The aim is to find the biaxial strain in the (001) plane that brings the strain normal to the plane of HfTiPb2O6 (P4mm) to −0.96 % with a tolerance of 0.30 %. Calculations are carried out at the PBEsol level in VASP. Runs are available exclusively at -2, -1, +1 and +2 %, and no intermediate settings were examined.

Starting at +2 %, we obtain −1.88 %. The result to date is too low. It is established that a crystal that is stretched in a plane usually gets thinner across it, so the search continues with +1 %, for which a value of −1.05 % is obtained. As this matches −0.96 % within the tolerance, the procedure is complete after two runs.